Selecting from crystals that contain lead by formation energy

Among 12 crystals that contain lead, we look for one whose formation energy is −1.9384 eV/atom, allowing 0.0900 eV/atom. Each candidate's formation energy is calculated in turn using MACE-MPA-0 in MACE. The following table gives the volume per atom of every candidate, as found in earlier calculations.

```
candidate         volume per atom (Å³)
SnPb3O4 (I4mm)                    22.0
CdPb2Se3 (P-3m1)                  27.8
SnPbP2 (P2/c)                     26.8
MgSn2PbO6 (R3)                    13.4
GePbB2C (Ima2)                    15.9
TiSnPb2O6 (Imm2)                  13.6
Si9Pb (C2)                        17.0
SnPb2SeS2 (P3m1)                  27.5
Na6PbO5 (I4mm)                    14.3
Rb2PbO3 (Cmcm)                    21.3
CaHf2PbO6 (R3m)                   14.4
Sn2PbSeS2 (Cmcm)                  26.8
```

Among crystals that contain lead, a larger volume per atom has mostly gone together with a higher formation energy in earlier results. This trend, which we apply only within crystals that contain lead, guides our choice.

1. We start with Na6PbO5 and obtain a formation energy of −1.4019 eV/atom.
2. The value is too high. A smaller volume per atom should help, so we take MgSn2PbO6, whose volume per atom is 13.4 Å³, and obtain −1.8573 eV/atom.

This crystal satisfies the target of −1.9384 eV/atom, which ends the search.